For Si3GeSn2 (Imm2), the strain along [001] under uniaxial stress is sought at which the transverse strain amounts to -0.22 %, with a tolerance of 0.06 %. Calculations with PET-OMAD-S in UPET 0.3.1 serve to find it. The settings open to calculation are restricted to -1.6, -0.8, +0.8 and +1.6 %.

The starting point is +1.6 %, for which -0.52 % is found. Because the current result is too low and a crystal that is stretched in one direction usually shrinks across it, the search proceeds to -0.8 %. The value found there is 0.31 %. From a straight line through the two most recent results, the target is expected at about +0.73 %. At +0.8 %, the closest setting available, -0.25 % is obtained. This is within the tolerance, and the search ends.

All runs described in the preceding paragraphs are collected in the following table, in the order in which they were performed.

\begin{tabular}{lr}
\hline
strain (\%) & transverse strain (\%) \\
\hline
1.6 & -0.52 \\
-0.8 & 0.31 \\
0.8 & -0.25 \\
\hline
\end{tabular}